**Screening crystals of space group R-3m by mean nearest-neighbour distance**

We search 12 crystals of space group R-3m for a mean nearest-neighbour distance of 2.423 Å within 0.050 Å, computing one candidate at a time with PBE in VASP 6.6.1.

Here is the known mean atomic mass of each candidate.

\begin{tabular}{lr}
\hline
candidate & mean atomic mass (u) \\
\hline
Zr4HfC2O3 & 61.54 \\
Hf2Ti3N5 & 57.06 \\
Nb5CN4 & 53.26 \\
Li3MnNi3O8 & 25.32 \\
AuPt & 196.03 \\
Sn2SbCl & 98.66 \\
ZrTiC2 & 40.78 \\
BaMgC2O6 & 28.17 \\
YNb & 90.91 \\
BeAu4S6 & 89.93 \\
GaPd3BiS2 & 94.58 \\
VSe & 64.96 \\
\hline
\end{tabular}

For crystals of space group R-3m, previous calculations show that mean atomic mass and mean nearest-neighbour distance mostly rise together. A higher mean atomic mass thus points to a larger mean nearest-neighbour distance, and we choose accordingly.

The search begins with Hf2Ti3N5. The calculation yields a mean nearest-neighbour distance of 2.176 Å.

Since the value falls short of the target, BeAu4S6 comes next, with a higher mean atomic mass of 89.93 u. It gives 2.395 Å.

The value is close enough to 2.423 Å, so this crystal is the answer.